For ZrSe2 (CdI2 type), the pressure is varied until the calculated mean nearest-neighbour distance equals 2.664 Å within 0.001 Å. All runs use r2SCAN+rVV10 in VASP 6.6.1. Calculations are available only at the settings 0, 1.5, 3 and 4.5 GPa.

A first calculation at 0 GPa gives a value of 2.694 Å.

It is established that pressure usually brings the atoms closer together. Since the value so far is too high, the search moved to 1.5 GPa, where the calculation gave 2.683 Å.

A straight line through the last two runs reaches the target at about 4.1 GPa. The nearest available setting is 4.5 GPa, which gives 2.664 Å.

Since this value is within the tolerance of the target value, no further runs are needed.